## Finding the strain along [111] under uniaxial stress at which AlFeCo2 (Heusler) reaches a given volume per atom

We want to find the strain along [111] under uniaxial stress that brings the volume per atom of AlFeCo2 (Heusler) to 11.03 Å³, with a tolerance of 0.01 Å³, using PBEsol calculations in the unnamed plane-wave code. Runs are available only at -1.5, -0.75, 0, +0.75 and +1.5 %, and no intermediate settings may be used.

We begin at 0 % and obtain 11.13 Å³. So far the value is too high. Since stretching a crystal usually gives it more volume, the next setting should lie on the side that corrects this, and we therefore try -0.75 %, which gives 11.08 Å³. From a linear estimate through the last two runs, the target should lie near -1.50 %. The closest setting on offer is -1.5 %, which gives 11.03 Å³. That is close enough to 11.03 Å³ to meet the tolerance, and the search is therefore finished.